Among 11 crystals that contain lead, we look for one whose minimum direct gap equals 0.64 eV within 0.10 eV. VASP calculates the minimum direct gap at the HSE03 level for one candidate at a time. Before these runs, r2SCAN relaxes each crystal structure.

Below, the table shows the mean atomic mass already available for all candidates.

```
candidate            mean atomic mass (u)
ZrHf2Pb3O9 (P4/mmm)                 80.92
ZnPbTeS (R3m)                      108.06
SrTi2PbO6 (P4/mmm)                  48.65
SnPb4TeS4 (R3m)                    120.33
BaTi2PbO6 (Amm2)                    53.63
HfTiPb2O6 (Fm-3m)                   73.68
WPb3O6 (Fm-3m)                      90.14
Ba2TiPbO6 (Pmm2)                    62.57
HfSnPb2O6 (P4mm)                    80.76
Sc2PbB2O7 (R32)                     35.89
SnPb4Te3S2 (R-3m)                  139.44
```

Earlier results show a trend within crystals that contain lead. A higher mean atomic mass mostly comes with a smaller minimum direct gap, which points to the next candidate.

We start with ZrHf2Pb3O9, which gives 3.30 eV. That is too high, so the next candidate has a higher mean atomic mass: SnPb4Te3S2, at 139.44 u. It gives 0.62 eV. That result matches the target within the tolerance, and this crystal is the one the search looks for.